We look for the biaxial strain in its plane that brings the maximum zone-centre phonon frequency without LO shift of WMoS4 (single layer) to 436.6 cm⁻¹, within 0.6 cm⁻¹, using GFN1-xTB calculations in tblite 0.8.0. We can compute the crystal only at -1, -0.5, 0, +0.5 and +1 %.

A first calculation at 0 % yields 433.1 cm⁻¹. The value falls short, but a single point gives no direction. A second run at +1 % yields 426.6 cm⁻¹. Fitting a straight line to the last two runs, we expect the target at about -0.54 %. The run at -0.5 %, the nearest setting, returns 436.3 cm⁻¹. The value falls inside the tolerance around the target, which ends the search after three runs.